We look for the biaxial strain in the (001) plane that gives EuTiO3 (cubic perovskite) a density of 6.702 g/cm³, within 0.007 g/cm³. Each run is a SevenNet-l3i5 calculation in SevenNet. Runs were possible at a fixed set of settings only. These were 0, +0.5, +1 and +1.5 %.

We start at 0 %. The result is 6.747 g/cm³. The current value is too high. Here the physics helps, since stretching a crystal usually lowers its density. The next setting is therefore +1 %. It gives 6.659 g/cm³.

Draw a straight line through the last two points. It reaches the target near +0.51 %. At +0.5 %, the nearest option, the result is 6.703 g/cm³. The target is reached, and the search ends after three runs.

Below is a list of every run, from first to last.

```
strain (%)  density (g/cm³)
0                     6.747
1                     6.659
0.5                   6.703
```